Using LDA in VASP 6.6.1, we determine at which biaxial strain in its plane the mean nearest-neighbour distance of Sb2Te2Se (single layer) comes to 2.926 Å, within 0.003 Å. For this question, results exist at -3, -1.5, 0, +1.5 and +3 % only.

The search starts at 0 %, and the value there is 2.921 Å.

Because stretching a crystal usually moves its atoms apart, a result that is too low tells us which side to search on. The next run uses +3 % and gives 2.948 Å.

With the target bracketed by the runs at 0 % and +3 %, the next setting is +1.5 %, between them. This gives 2.934 Å.

The target of 2.926 Å lies between the results for 0 % and +1.5 %, which are neighbouring settings, but neither result is within the tolerance. The closer of the two is 0 %, at 2.921 Å. A straight line between the two results reaches the target at about +0.6 %.

The complete set of runs described here is given in the table that follows, in chronological order.

\begin{tabular}{lr}
\hline
strain (\%) & mean nearest-neighbour distance (Å) \\
\hline
0 & 2.921 \\
3 & 2.948 \\
1.5 & 2.934 \\
\hline
\end{tabular}